# A chosen net spin moment per atom sought among crystals that contain lead

Target: a net spin moment per atom of 0.74 μB within 0.03 μB, among 9 crystals that contain lead. Each candidate is calculated in turn with PBE in VASP. Known densities of states near the Fermi level of the candidates, taken from earlier calculations, are listed below.

| candidate | DOS within 0.2 eV of the Fermi level (states/eV per atom) |
|---|---|
| VCo2Pb (Heusler) | 1.0 |
| Mn2CdFe4Pb (R-3m) | 1.2 |
| TiRuPb2O6 (I4/m) | 0.6 |
| TaFePb2Se6 (Fm-3m) | 0.7 |
| VPbSbN (P3m1) | 0.6 |
| Co2PbCO (Fmmm) | 0.5 |
| CaRu2PbO6 (P4/mmm) | 0.4 |
| CaTiBePb2 (P4/nmm) | 0.5 |
| Ti3Pb3S2O2 (C2) | 0.6 |

The search is guided by earlier results for crystals that contain lead: where the density of states near the Fermi level is higher, the net spin moment per atom is mostly larger as well.

The first candidate, Co2PbCO, gives 0.04 μB. Since the result falls short, the next pick has a higher density of states near the Fermi level: TaFePb2Se6 at 0.7 states/eV per atom, yielding 0.41 μB. Below the target, so a higher density of states near the Fermi level is tried next. VCo2Pb, at 1.0 states/eV per atom, gives 0.75 μB. Match found after three runs: this crystal meets 0.74 μB within tolerance.